MgZn3O4 (P3m1): search over biaxial strain in the (0001) plane for a target density

I am searching for the biaxial strain in the (0001) plane that brings the density of MgZn3O4 (P3m1) to 5.10 g/cm³, within 0.01 g/cm³. Each run is a PBEsol calculation in VASP. My runs have to be done at one of -3.6, -2.4, -1.2 and 0 %.

Run 1 at 0 %: 4.98 g/cm³.

The current value is too low, and stretching a crystal usually lowers its density. That points me to -2.4 %, which came out at 5.10 g/cm³.

That matches 5.10 g/cm³ within tolerance. Done.